For GeO2 (rutile), the biaxial strain in the (001) plane is sought at which the density equals 5.930 g/cm³ within a tolerance of 0.020 g/cm³. The calculations are done with revPBE+D3 in SIESTA 5.4.2. Only the settings -2, -1, 0, +1 and +2 % are available for the runs.

A first run is made at 0 %. It gives 5.839 g/cm³. The result so far is too low, and since stretching a crystal usually lowers its density, the setting −2 % is the appropriate next step. It gives 6.000 g/cm³. The straight line through the two most recent results meets the target at roughly −1.1 %. At −1 %, the nearest setting available, the result is 5.922 g/cm³. This result is acceptable within the tolerance, which ends the search.